Among 8 crystals of space group Cm that contain tellurium, we look for a formation energy of -0.195 eV/atom, allowing 0.020 eV/atom. Candidates are calculated one after another with LDA in VASP.

Each candidate's mean atomic mass is already available, as shown below.

```
candidate     mean atomic mass (u)
ZrHf2TeSeS4                     87
Zn5CdTe3Se3                     88
Hg7Te5S2                       150
PdPTe                           88
Zn5CdTeSe3S2                    72
Sb4Te3Se3                      111
Cd6TeSe2S3                      88
Hg4TeSe3                       146
```

Among crystals of space group Cm that contain tellurium, a higher mean atomic mass has mostly gone with a higher formation energy in earlier results. We use this to pick candidates.

1. The first candidate is Hg4TeSe3, with a formation energy of -0.162 eV/atom.
2. The value is above the target. The next candidate should have a lower mean atomic mass. Sb4Te3Se3 has 111 u, and it gives -0.177 eV/atom.

This crystal fits the search, and no further candidates need to be checked.